# Tuning the density of Na5BrCl4 (R-3m) through the biaxial strain in the (0001) plane

The task is to find the biaxial strain in the (0001) plane at which Na5BrCl4 (R-3m) has a density of 2.590 g/cm³, within 0.006 g/cm³. Calculations with PET-MAD-S 1.6+D3(BJ), run in UPET 0.3.1, provide the answer. The available runs cover -2.4, -1.2, 0, +1.2 and +2.4 % and nothing in between.

We start at 0 % and obtain 2.522 g/cm³. It is known that stretching a crystal usually lowers its density. With the current value too low, the search moves to −2.4 % and obtains 2.592 g/cm³. The value meets the target of 2.590 g/cm³ within the tolerance. The search is complete after two runs. By interpolation between the runs, the setting for exactly 2.590 g/cm³ is roughly −2.33 %.